The task is to find, among 13 crystals that contain tin, one with a band gap of 3.3 eV, to within 0.1 eV. Each candidate is calculated separately with PBE in GPAW with local orbitals. Before these calculations, the structures had been relaxed with another method, r2SCAN. Each candidate's mean atomic mass is known from the start and appears in the following table.

```
candidate            mean atomic mass (u)
AuPdSn4Bi4 (C2)                    161.41
SiSn3O8 (C2)                        42.68
TiSn2O6 (C2)                        42.36
Si2Ge3Sn (Cm)                       65.46
Si2Sn2SO7 (Cm)                      36.47
TiSiSnO6 (P1)                       32.30
Ti2SnPb3O9 (Cmmm)                   65.34
MgCdSn8Se10 (P3m1)                  93.81
AuPdSn4Bi4 (P222_1)                161.41
Si2Ge3Sn (Cc)                       65.46
Sn4Te3S (Pm-3m)                    111.21
Sn3Te2S (I4/mmm)                   107.23
Si2Ge3Sn (Imm2)                     65.46
```

Earlier data on crystals that contain tin show a tendency that helps here. Those with a higher mean atomic mass mostly have a smaller band gap, and the next candidate is chosen accordingly. The first calculation, for Si2Ge3Sn (Cc), gives a band gap of 0.5 eV. The value is too low. A lower mean atomic mass should help, so TiSiSnO6 (32.30 u) is next. Its result is 3.4 eV. This crystal meets the target of 3.3 eV, and the search stops after two runs.